Among 14 crystals of space group Pm, one is sought whose volume per atom is 15.5 Å³, within 0.8 Å³. Each candidate is calculated in turn, using PBE in VASP. For each candidate, the known mean atomic mass is listed below.

| candidate | mean atomic mass (u) |
|---|---|
| Ni8Si3Ge | 52.20 |
| BaSrVSbO6 | 49.36 |
| VPtSiGe | 86.68 |
| SiGe2SnO8 | 35.00 |
| SiGe5P8 | 45.64 |
| WSiC2 | 58.99 |
| Mn2ZnCdTe4 | 99.76 |
| AlIn3As2P2 | 72.90 |
| InCuAg4Sn2 | 105.91 |
| Zr2SiGeO8 | 34.26 |
| Co2NiPtSi4 | 60.50 |
| Ti4NiPt3Si8 | 66.26 |
| Sc2Sb2Te5Se | 105.04 |
| Pr2Cr12P7 | 53.46 |

For crystals of space group Pm, a higher mean atomic mass mostly goes with a larger volume per atom. The search uses this as a guide.

The search starts with SiGe2SnO8. It gives 10.0 Å³. The value is too low. So the search moves to a higher mean atomic mass. The next candidate is Ni8Si3Ge (52.20 u), which gives 11.3 Å³. The result is too low. The next candidate is Co2NiPtSi4, with a higher mean atomic mass of 60.50 u. It gives 12.8 Å³. A linear estimate from the last two results places the target near a mean atomic mass of 75.44 u. The closest remaining candidate is AlIn3As2P2 (72.90 u). It gives 26.4 Å³. By a linear estimate, the target needs a mean atomic mass of about 62.96 u. Among the remaining crystals, Ti4NiPt3Si8 is closest (66.26 u). It gives 15.3 Å³. This is the crystal that was looked for. The search ends here.